Using SevenNet-0+D3(BJ) in SevenNet, we searched for the biaxial strain in the (0001) plane at which the strain normal to the plane of VCr2AlO6 (R3) equalled -1.3 % within 0.2 %. The available settings were -2, -1, +1 and +2 %, and no calculations were made between or beyond them.

A first run was made at +2 %. It gave -2.3 %. At this stage the value was too low. It is known that a crystal that is stretched in a plane usually gets thinner across it. The search therefore continued with +1 %, and the result was -1.2 %. This was within the tolerance of the target, and the search ended after two runs. Interpolated between the runs, the value of -1.3 % itself corresponded to about +1.09 %.